### Setting the Drude plasma energy of InTe (rock salt) through the choice of pressure

The aim is the pressure that brings the Drude plasma energy of InTe (rock salt) to 7.5 eV, within 0.1 eV. Calculations with PBEsol in the unnamed plane-wave code answer this. Calculations are available only at 0, 2, 4, 6 and 8 GPa.

A first run at 4 GPa gives 7.3 eV.

Too low, but with one run the direction is unknown. A second run at 6 GPa gives 7.5 eV.

The target is met at 6 GPa, with 7.5 eV, after two runs.